This section reports on a search for the biaxial strain in the (0001) plane at which Ga2PN (P3m1) attains a volume per atom of 15.773 Å³, with a tolerance of 0.020 Å³. All runs use MACE-MPA-0 in MACE. The runs are restricted to -1.5, -1, -0.5 and 0 %, and no other settings are available.

The initial run was made at 0 % and produced 16.097 Å³. Because stretching a crystal usually gives it more volume, a value that is too high indicates which side of the range to pursue. The run at -0.5 % was chosen on that basis and yields 15.988 Å³.

A straight line through the last two runs reaches the target at about -1.49 %. The nearest available setting is -1.5 %, which gave 15.760 Å³. The result is within the tolerance, so no further runs are required.

The following table records each of these runs in the sequence in which it was performed.

| strain (%) | volume per atom (Å³) |
|---|---|
| 0 | 16.097 |
| -0.5 | 15.988 |
| -1.5 | 15.760 |